We look for a crystal with a band gap of 4.160 eV, within 0.200 eV, among 15 crystals of space group R3m. Candidates are calculated one at a time with HSE06, using VASP. The calculations were performed on crystal structures previously relaxed with r2SCAN. The table below lists the mean atomic mass of each candidate, which is already known.

| candidate | mean atomic mass (u) |
|---|---|
| ZnSiO3 | 28.29 |
| AlBSbAs | 58.62 |
| MgZnCd2O4 | 47.31 |
| Al4GaSb2As3 | 64.59 |
| KNbO3 | 36.00 |
| Al2In3As5 | 77.30 |
| TaWSiC | 101.22 |
| GaHgSbTe | 129.92 |
| ZnCd3Te3Se | 108.05 |
| CaInAsSe | 77.20 |
| MgSnSb2 | 96.63 |
| Si9Sn | 37.15 |
| Cd2Pb2TeS3 | 107.88 |
| AlSbO3 | 39.35 |
| ScAlMgO4 | 22.89 |

Among crystals of space group R3m, a higher mean atomic mass has mostly gone together with a smaller band gap in earlier results, and the search uses this to choose the next candidate.

A first calculation for CaInAsSe gives a band gap of 1.000 eV.

Since the value is too low, the next choice is ScAlMgO4, with a lower mean atomic mass of 22.89 u. The result is 6.108 eV.

A linear estimate from the last two results places the target near a mean atomic mass of 43.60 u. The closest remaining candidate is MgZnCd2O4 (47.31 u), which gives 1.739 eV.

A straight line through the last two results puts the target at a mean atomic mass of about 33.78 u. Of the candidates left, KNbO3 comes nearest, at 36.00 u, and it gives 3.689 eV.

The result is below the target. We therefore move to a crystal with a lower mean atomic mass, namely ZnSiO3 (28.29 u), which gives 3.995 eV.

That value is close enough to 4.160 eV, so this crystal is the one sought, found after five runs.